**Which biaxial strain in the (0001) plane gives the target mean nearest-neighbour distance for MgZn2SeS2 (P3m1)**

Using VASP 6.6.1 with PBE, I looked for the biaxial strain in the (0001) plane at which the mean nearest-neighbour distance of MgZn2SeS2 (P3m1) came to 2.3747 Å, allowing a deviation of 0.0030 Å. The set of settings open to calculation was -3, -1.5, 0, +1.5 and +3 %, and nothing else.

The first run, at 0 %, gave 2.4057 Å.

With the result too high, I used the fact that stretching a crystal usually moves its atoms apart to pick the side of the next step. -3 % gave 2.3748 Å. The result was within the tolerance, which ended the search after two runs.